Which biaxial strain in the (001) plane yields a c-axis lattice thermal conductivity at 300 K of 2425.4 W/(m K) (within 40.0 W/(m K)) for C (diamond)? We answer with PET-OMat-S calculations in UPET 0.3.1. Only -1.6, -0.8, +0.8 and +1.6 % are available as settings for the runs.

A first run at +0.8 % returns 2027.4 W/(m K). The value is too low. A single run cannot show the direction, so a second run at -1.6 % follows and gives 2543.8 W/(m K). A linear estimate puts the target at about -1.05 %. The closest available setting is -0.8 %, which yields 2353.6 W/(m K). Neither -1.6 % nor -0.8 % gives a result within the tolerance, although the target 2425.4 W/(m K) lies between them and no setting exists in between. The best available choice is -0.8 %, with 2353.6 W/(m K). A linear estimate puts the target near -1.10 %.